## Which of the films that contain selenium has the wanted ionisation energy

The goal is to find, among 11 films that contain selenium, a crystal whose ionisation energy is 3.8 eV to within 0.1 eV. The ionisation energy was computed with AM05 in SIESTA, candidate by candidate. The crystal structures were relaxed beforehand with a different method, PBEsol.

For each candidate, the band gap is already available from earlier calculations:

```
candidate,crystal structure,film,band gap (eV)
BaAg2SnSe4(010),I222,11.1 Å,1.0
ZnCdSe2(11-20),R3m,6.2 Å,2.0
Ba2Mn2Se2OF2(100),I4/mmm,4.2 Å,0.5
GeSn4Te4Se(11-20),R3m,4.3 Å,0.8
SnPb2TeSe2(010),Imm2,6.2 Å,1.0
Ge2SnSe3(11-20),P3m1,4.0 Å,1.1
Zn5Te2Se2S(11-20),R3m,6.1 Å,2.1
Sn2SeS(110),–,"8 Å, S at the surface",0.7
Zn2CdSeS2(100),Imm2,3.9 Å,2.7
Pb3Te2Se(110),I4/mmm,12.7 Å,1.0
Ge3TeSeS(11-20),P3m1,4.0 Å,1.1
```

Earlier results for films that contain selenium show that a larger band gap mostly goes with a higher ionisation energy, so that's a useful guide for picking the next candidate. First up: Pb3Te2Se(110), with an ionisation energy of 4.5 eV. Too high. Moving to a smaller band gap, the next candidate is Ba2Mn2Se2OF2(100) (0.5 eV), which gives 3.8 eV. This one meets the target of 3.8 eV, so the search ends here after two runs.